Candidates: 10 crystals of space group Pm-3m. The density of each is calculated in turn with r2SCAN in VASP until one reaches 5.9 g/cm³ within 0.2 g/cm³. The candidates and their known mean atomic mass values are as follows.

<table>
<tr><th>candidate</th><th>mean atomic mass (u)</th></tr>
<tr><td>MgPb3S4</td><td>97</td></tr>
<tr><td>YP6</td><td>39</td></tr>
<tr><td>Ca3ZnF8</td><td>28</td></tr>
<tr><td>Al4TeS3</td><td>41</td></tr>
<tr><td>Zr3HfN4</td><td>64</td></tr>
<tr><td>Y3TlP4</td><td>74</td></tr>
<tr><td>AlIn3Se4</td><td>86</td></tr>
<tr><td>Hf3TaC4</td><td>96</td></tr>
<tr><td>Fe3PdN</td><td>58</td></tr>
<tr><td>Sr3AsBr3</td><td>82</td></tr>
</table>

Among crystals of space group Pm-3m, mean atomic mass and density mostly rise together in earlier results: a higher mean atomic mass goes with a higher density. The search uses this.

1. The first candidate is Sr3AsBr3, with a density of 3.9 g/cm³.
2. Since the value falls short of the target, MgPb3S4 is chosen next for its higher mean atomic mass of 97 u. Result: 6.5 g/cm³.
3. Joining the last two results by a straight line gives a mean atomic mass of roughly 94 u for the target. The closest candidate left is Hf3TaC4, with 96 u. It gives 13.2 g/cm³.
4. The value for Hf3TaC4 is further from the target than before, which the rule of thumb does not predict. Other factors besides the mean atomic mass apply, and the search proceeds. To bring the value down, a crystal with a lower mean atomic mass is taken: AlIn3Se4, at 86 u. Its result is 5.9 g/cm³.

This is the crystal sought, and the search ends.